Calculations with PBE in VASP are used to find a suitable pressure for HfGeO3 (Amm2). The target is a mean nearest-neighbour distance of 1.953 Å. The tolerance is 0.001 Å. The available settings are limited to 0, 3, 6 and 9 GPa.

The starting setting is 0 GPa. The calculated value there is 1.964 Å. The current value is too high. It is known that pressure usually brings the atoms closer together. The search therefore moves to 6 GPa, which gives 1.953 Å. This value lies within the tolerance. The search is complete after two runs.